This section searches 11 crystals of space group P6_3/mmc for one whose density is 3.6 g/cm³, within 0.4 g/cm³. Each candidate is calculated in turn with PBEsol in SIESTA 5.4.2.

Each candidate's mean atomic mass is known beforehand and is shown in the following table.

\begin{tabular}{lr}
\hline
candidate & mean atomic mass (u) \\
\hline
MgAg2Pb & 111.81 \\
Ta3SiC2 & 99.16 \\
Mg3Cd & 46.33 \\
CaIn2 & 89.91 \\
Rh & 102.91 \\
SrAuBi & 164.52 \\
K3Sb & 59.76 \\
CrB2 & 24.54 \\
In & 114.82 \\
CaIn2P2 & 66.33 \\
NaAuSe & 99.64 \\
\hline
\end{tabular}

For crystals of space group P6_3/mmc, earlier results indicate that the mean atomic mass and the density tend to rise together: a higher mean atomic mass mostly means a higher density. The choice of candidates follows this. Starting with CaIn2, the calculation gives 5.7 g/cm³. With the value too high, a candidate with a lower mean atomic mass follows. CaIn2P2, whose mean atomic mass is 66.33 u, gives 4.5 g/cm³. According to a straight line through the last two results, a mean atomic mass of about 48.65 u should meet the target. The closest of the remaining crystals is Mg3Cd, with 46.33 u, which gives 3.7 g/cm³. The crystal therefore meets the condition, and no further candidates need to be checked.